# Screening films with (110) faces for a chosen ionisation energy

Here is a search problem. Which of these 13 films with (110) faces has an ionisation energy of 4.816 eV to within 0.090 eV? We answer it with VASP at the r2SCAN level, one candidate after another. All crystal structures were first relaxed with PBEsol, and the calculations were then done on those structures.

The table below lists the band gap of each candidate, known from earlier calculations.

| candidate | crystal structure | film | band gap (eV) |
|---|---|---|---|
| Al2AsP(110) | – | 8 Å, P at the surface | 1.5 |
| MgGeAs2(110) | I-42d | 10.6 Å | 1.1 |
| ZnSnSb2(110) | – | 9 Å, Sb at the surface | 0.2 |
| CaTe(110) | – | 9 Å, Ca at the surface | 2.0 |
| Pb2TeS(110) | P4/mmm | 12.6 Å | 0.8 |
| CaCdTe2(110) | – | 9 Å, Cd at the surface | 0.4 |
| NaF(110) | rock salt | 16.4 Å | 5.8 |
| CdTe(110) | zinc blende | 11.4 Å | 1.8 |
| MgSiAs2(110) | I-42d | 6.3 Å | 0.6 |
| Al5Ga2N7(110) | – | 11 Å, Ga at the surface | 2.9 |
| NaLiCl2(110) | P4/mmm | 10.7 Å | 6.2 |
| PbTe(110) | rock salt | 11.4 Å | 0.5 |
| BN(110) | – | 8 Å, B at the surface | 3.1 |

This trend holds for films with (110) faces in earlier results: a larger band gap mostly comes with a higher ionisation energy. It helps us decide which candidate to try.

Our first calculation is for BN(110), and it gives an ionisation energy of 6.841 eV. Since the result exceeds the target, the next candidate has a smaller band gap. This is ZnSnSb2(110) (0.2 eV), which gives 4.680 eV. Drawing a straight line through the last two points, we expect the target near a band gap of 0.4 eV. The closest candidate left is CaCdTe2(110), at 0.4 eV. Its result is 5.573 eV. At this point the exercise has a clear outcome. Following the rule, the wanted crystal should have a band gap from 0.2 eV to 0.4 eV, but no untried candidate lies in that interval. Of the crystals we did compute, ZnSnSb2(110) came nearest, with 4.680 eV. In all, the search took three runs.